For Cs3I2Br (C2/m), the pressure is varied until the calculated lattice parameter a equals 18.1543 Å within 0.0800 Å. All runs use PBE+D3(BJ) in CP2K. Calculations are available only at the settings 0, 1.5, 3 and 6 GPa.

The initial run is made at 0 GPa and gives 19.1662 Å.

At this stage the value was too high. It is known that pressure usually shortens the lattice parameters. The search therefore turned to 3 GPa, and the result was 18.1607 Å. Since this value is within the tolerance of the target value, no further runs are needed.